A worked search: the formation energy of crystals of space group P-3m1 that contain hydrogen

Which of 8 crystals of space group P-3m1 that contain hydrogen had a formation energy of −0.607 eV/atom, within 0.008 eV/atom? To find out, we calculated the formation energy of one candidate at a time, using MACE-MPA-0 in MACE.

We began by looking up the mean nearest-neighbour distance of each candidate, which earlier calculations had already provided. These values are collected here.

| candidate | mean nearest-neighbour distance (Å) |
|---|---|
| CeY2H9 | 2.22 |
| Ca2HN | 2.49 |
| Ba2NaLiPd2H6 | 2.05 |
| La2CeH9 | 2.35 |
| SrMg2FeH8 | 1.78 |
| Ca2MgNi3H9 | 1.87 |
| CeLu2H9 | 2.15 |
| CaMg2Ni3H9 | 1.83 |

We used a trend seen in earlier results for crystals of space group P-3m1 that contain hydrogen: those with a larger mean nearest-neighbour distance mostly had a lower formation energy. This guided which candidate we picked. As the first candidate we took SrMg2FeH8. The result was −0.444 eV/atom. Since the value was too high, the next candidate needed a larger mean nearest-neighbour distance. We took CeLu2H9 (2.15 Å), which gave −0.612 eV/atom. This crystal met the target of −0.607 eV/atom within the tolerance, so we stopped.